Density of Al2GaIn2P5 (Cm) as a function of biaxial strain in the (010) plane

Problem: at which biaxial strain in the (010) plane does the density of Al2GaIn2P5 (Cm) reach 3.839 g/cm³, within 0.008 g/cm³? Calculations with PET-OMat-S in UPET answer this. Runs can be carried out at -3, -2, -1 and 0 % and at no other setting.

First run: 0 %, result 3.684 g/cm³. The value so far is too low. Since stretching a crystal usually lowers its density, the next run uses -2 %. It gives 3.784 g/cm³. Fitting a straight line to the last two runs gives roughly -3.1 %. The closest setting is -3 %, where the value is 3.835 g/cm³. This meets the target: at -3 %, the value is 3.835 g/cm³. The search took three runs.